Finding the strain along [11-20] under uniaxial stress that gives Cd5Te4S (R3m) a chosen uniaxial stress

At which strain along [11-20] under uniaxial stress does the uniaxial stress of Cd5Te4S (R3m) reach 0.607 GPa, within 0.060 GPa? Calculations with PBEsol in VASP answer this. The possible settings are -1.6, -0.8, +0.8 and +1.6 %. Values between them were not calculated.

The first run, at -1.6 %, gives -0.666 GPa. The last result was too low. In general, more stretching needs more tensile stress. This led to +0.8 % as the next setting, with a result of 0.322 GPa. A straight line through the last two runs reaches the target at about +1.49 %. The nearest available setting is +1.6 %. It gives 0.633 GPa. The result lies within the tolerance. No further runs were needed.